# Finding a wanted band gap among crystals that contain arsenic

Calculations with HSEsol in the unnamed plane-wave code are run on 13 crystals that contain arsenic, one after the other, until one has a band gap of 0.983 eV within 0.050 eV. Before these calculations, all structures had been relaxed with PBEsol. Known values of the mean atomic mass for all candidates:

```
candidate           mean atomic mass (u)
Al2GaIn3As3P3 (Cm)                 65.49
Ga3Sb2As (P3m1)                    87.94
Al2SbAs (P3m1)                     62.66
Al3Sb2As (P3m1)                    66.56
B3Sb2As (P3m1)                     58.48
AlB2Sb2As (P3m1)                   61.17
GaInAsP (R3m)                      72.61
In3Sb2As (P3m1)                   110.48
Al3In2As4P (Imm2)                  64.12
In5As3P2 (R3m)                     86.08
AlSb4As3P2 (I-4m2)                 80.07
AlGaInAs3 (P3m1)                   72.72
GaIn4Sb3As2 (R3m)                 104.41
```

For crystals that contain arsenic, a higher mean atomic mass mostly goes with a smaller band gap. The choice of candidate follows this.

1. A first calculation on Ga3Sb2As gives 0.000 eV.
2. The value is below the target, so we pick a lower mean atomic mass. AlB2Sb2As has 61.17 u and gives 1.187 eV.
3. Linear estimate: a mean atomic mass of about 65.77 u. Nearest candidate left: Al2GaIn3As3P3, with 65.49 u. Result: 1.257 eV.
4. Al2GaIn3As3P3 did not follow the expected trend. Its result moved away from the target, so the mean atomic mass does not explain everything. The search continues. To bring the value down, a crystal with a higher mean atomic mass is chosen. This is AlGaInAs3 (72.72 u), which gives 0.951 eV.

That is within the tolerance, so this crystal is the one sought. The search took four runs.